### Searching for a wanted maximum zone-centre phonon frequency without LO shift across crystals of space group P6/mmm

Which of these 15 crystals of space group P6/mmm has a maximum zone-centre phonon frequency without LO shift of 450 cm⁻¹, to within 30 cm⁻¹? To find out, we calculate the maximum zone-centre phonon frequency without LO shift for one candidate at a time, using PBE in VASP.

The table below lists the mean nearest-neighbour distance of each candidate, known from earlier calculations.

| candidate | mean nearest-neighbour distance (Å) |
|---|---|
| WSe3 | 2.479 |
| ZrB2 | 2.070 |
| LaHg2 | 3.111 |
| CdBi2 | 3.283 |
| Li3P | 2.451 |
| Nb | 2.679 |
| SrAu2 | 2.980 |
| ZnBe5 | 2.198 |
| Sc2O3 | 2.134 |
| NbB2 | 2.018 |
| Hg | 3.266 |
| LaCu2 | 2.727 |
| CaAl2 | 2.858 |
| NaHg2 | 3.109 |
| HgBi2 | 3.292 |

Earlier calculations on crystals of space group P6/mmm show a trend that guides our choice: crystals of this kind with a larger mean nearest-neighbour distance mostly have a lower maximum zone-centre phonon frequency without LO shift. Our first choice is Hg, and the calculation gives 50 cm⁻¹. Too low, so next comes Nb with a smaller mean nearest-neighbour distance of 2.679 Å, giving 194 cm⁻¹. Since the value is too low, a crystal with a smaller mean nearest-neighbour distance is chosen next. This is ZnBe5, with 2.198 Å, and it gives 845 cm⁻¹. Joining the last two results with a straight line points to a mean nearest-neighbour distance near 2.490 Å. We choose WSe3, whose mean nearest-neighbour distance of 2.479 Å is closest, and get 253 cm⁻¹. A straight line through the last two results puts the target at a mean nearest-neighbour distance of about 2.385 Å. Of the candidates left, Li3P comes nearest, with 2.451 Å, and it gives 541 cm⁻¹. Here the search stops without a result. If we follow the rule that guided it and look at the values gathered so far, the mean nearest-neighbour distance we are after should be between 2.451 Å and 2.479 Å. No untried candidate sits inside those bounds. Of all the crystals we computed in five runs, Li3P came closest, with a value of 541 cm⁻¹.